Progress on adjusting strain along [100] under uniaxial stress to bring the volume per atom of Pt2Sn2SeS7 (Cm) to a target value

Using PBE+D3(BJ) in VASP, we search for the strain along [100] under uniaxial stress that brings the volume per atom of Pt2Sn2SeS7 (Cm) to 20.721 Å³, accepting any result within 0.040 Å³. The calculations can be done at -3, -1.5, 0, +1.5 and +3 % and at no other settings.

A first run at 0 % yields 21.040 Å³. Our current value was too high. Physics helps here: stretching a crystal usually gives it more volume. That fixes the side of the next setting, −3 %, and the run there gave 20.726 Å³. This lies close enough to the target value of 20.721 Å³, so no further runs are needed.